### Picking from crystals that contain antimony a crystal with the right net spin moment per atom

Among 10 crystals that contain antimony, the aim was to find one whose net spin moment per atom is 0.567 μB, give or take 0.050 μB. Each candidate was calculated in turn with PBE, using SIESTA. Bear in mind that the structures were relaxed with a different method, PBEsol, before these runs. Earlier calculations already give us the density of states near the Fermi level for every candidate, listed here:

```json
[
  {"candidate": "LaFe2SbO6 (R32)", "DOS within 0.2 eV of the Fermi level (states/eV per atom)": 0.52},
  {"candidate": "SrVSb2 (I4/mmm)", "DOS within 0.2 eV of the Fermi level (states/eV per atom)": 0.58},
  {"candidate": "FeNiSbI (P3m1)", "DOS within 0.2 eV of the Fermi level (states/eV per atom)": 1.05},
  {"candidate": "MnPdSb (half-Heusler)", "DOS within 0.2 eV of the Fermi level (states/eV per atom)": 0.28},
  {"candidate": "CoNiSb2O6 (P4mm)", "DOS within 0.2 eV of the Fermi level (states/eV per atom)": 0.46},
  {"candidate": "MnNiSb (half-Heusler)", "DOS within 0.2 eV of the Fermi level (states/eV per atom)": 0.24},
  {"candidate": "Mn2NiCuSb2 (R3m)", "DOS within 0.2 eV of the Fermi level (states/eV per atom)": 0.34},
  {"candidate": "FeNiSbCl (P3m1)", "DOS within 0.2 eV of the Fermi level (states/eV per atom)": 0.71},
  {"candidate": "FeNiSbBr (P3m1)", "DOS within 0.2 eV of the Fermi level (states/eV per atom)": 1.27},
  {"candidate": "Fe3Ag3Sb2 (P4mm)", "DOS within 0.2 eV of the Fermi level (states/eV per atom)": 0.49}
]
```

Among crystals that contain antimony, a higher density of states near the Fermi level usually goes with a smaller net spin moment per atom, at least in earlier results. That steered which candidates I picked.

First up was MnPdSb, at 1.354 μB.

Being above the target, this pointed towards a higher density of states near the Fermi level, so I took FeNiSbCl next, with a density of states near the Fermi level of 0.71 states/eV per atom, and got 0.600 μB.

So this is the crystal in question, and the search ended after two runs.